At which pressure does the density of ScAl2 (cubic Laves) reach 3.18 g/cm³, within 0.02 g/cm³? We answer this with PET-OMAD-S calculations in UPET. Only the settings 0, 2.5, 5 and 10 GPa are available, so the search is limited to these values.

Run one is at 0 GPa. It gives 3.08 g/cm³. Because pressure raises the density and the current value is too low, the next setting to try is 5 GPa. This yields 3.25 g/cm³.

The linear estimate from the last two runs puts the target near 2.9 GPa. We run at 2.5 GPa, the closest setting available, and get 3.18 g/cm³. This meets the target of 3.18 g/cm³ within the tolerance. The search is complete.